We look for an effective electron mass of 1.49 mₑ, within 0.04 mₑ, among 8 crystals of two elements. Each candidate gets its own r2SCAN calculation in the unnamed plane-wave code. Structure relaxation was done separately, with PBE. We start from earlier calculations of the minimum direct gap. The table gives it for every candidate.

| candidate | structure | minimum direct gap (eV) |
|---|---|---|
| SnC | R3m | 0.906 |
| SiC | P6_3mc | 3.282 |
| Sn3N4 | P6_3/m | 0.297 |
| Sc2O3 | Ia-3 | 4.394 |
| Si3N4 | P6_3/m | 5.111 |
| HfO2 | P2_1/c | 4.611 |
| Sn3N4 | P31c | 0.504 |
| CsBi | P2_1/c | 0.493 |

For crystals of two elements, minimum direct gap and effective electron mass mostly rise together in earlier results. A larger minimum direct gap thus points to a larger effective electron mass. This rule is limited to crystals of two elements.

The search begins with SnC. The result is 0.08 mₑ.

Too low. Next comes HfO2, whose minimum direct gap is larger at 4.611 eV. Its result is 1.51 mₑ.

Its result lies within the tolerance of the target value, 1.49 mₑ. This crystal is the one sought.